### Locating a prescribed band gap within crystals of space group C2

The aim is to find, among 11 crystals of space group C2, one with a band gap of 3.2 eV, within 0.1 eV. Candidates are calculated one after the other with r2SCAN+rVV10 in VASP 6.6.1. Before these calculations, all structures had been relaxed with PBE.

The mean atomic mass of every candidate is already known and is listed below.

<table>
<tr><th>candidate</th><th>mean atomic mass (u)</th></tr>
<tr><td>YScTa2O8</td><td>52.0</td></tr>
<tr><td>NaLiTaNbO6</td><td>40.0</td></tr>
<tr><td>SnSiO4</td><td>35.1</td></tr>
<tr><td>HfSi3O8</td><td>32.6</td></tr>
<tr><td>SiSn3S8</td><td>53.4</td></tr>
<tr><td>ZrHf2CN2</td><td>81.4</td></tr>
<tr><td>GeSnO4</td><td>42.6</td></tr>
<tr><td>Si3Pb2C5</td><td>55.9</td></tr>
<tr><td>K2Hg3Ge2S8</td><td>72.1</td></tr>
<tr><td>SiGe2SnS8</td><td>45.7</td></tr>
<tr><td>LaYTa2O8</td><td>59.8</td></tr>
</table>

Previous results on crystals of space group C2 indicate that the band gap is mostly smaller when the mean atomic mass is higher. This trend directs the search. Run 1: Si3Pb2C5, with a band gap of 1.9 eV. The result falls short of the target. Next comes SiGe2SnS8, whose mean atomic mass is lower at 45.7 u. Result: 2.0 eV. This is too low, so the next candidate has a lower mean atomic mass: SnSiO4, with 35.1 u. It gives 3.2 eV. The search ends with this crystal.